The aim is to identify, among 11 crystals of space group Pmm2, one with a net spin moment per atom of 0.732 μB within 0.040 μB, and to this end the candidates are calculated one at a time with PBE in VASP.

The table below gives the density of states near the Fermi level of the candidates, taken from earlier calculations.

| candidate | DOS within 0.2 eV of the Fermi level (states/eV per atom) |
|---|---|
| ZnFeNiAu | 0.91 |
| FeCoPd2 | 0.92 |
| Co2NiRh | 1.03 |
| Co5Cu3 | 0.93 |
| FeAg3 | 0.81 |
| MnCoNi3Pt3 | 1.09 |
| ZrHf2CrN4 | 0.40 |
| Ta3Mn3Sb2 | 0.64 |
| MnCoCuPd | 0.80 |
| RuWCN | 0.69 |
| MnCo2Ni | 1.49 |

For crystals of space group Pmm2, earlier results indicate that a higher density of states near the Fermi level mostly comes with a larger net spin moment per atom. This relation is used to direct the search. The first crystal calculated is MnCo2Ni, which gives 1.415 μB. Because the value exceeds the target, MnCoNi3Pt3 is tried next, since its density of states near the Fermi level of 1.09 states/eV per atom is lower. It returns 1.103 μB. A linear estimate based on the last two results suggests a density of states near the Fermi level of about 0.61 states/eV per atom. Of the remaining crystals, Ta3Mn3Sb2 (0.64 states/eV per atom) lies nearest to this, and its result is 0.696 μB. This is accordingly the crystal that the search set out to find.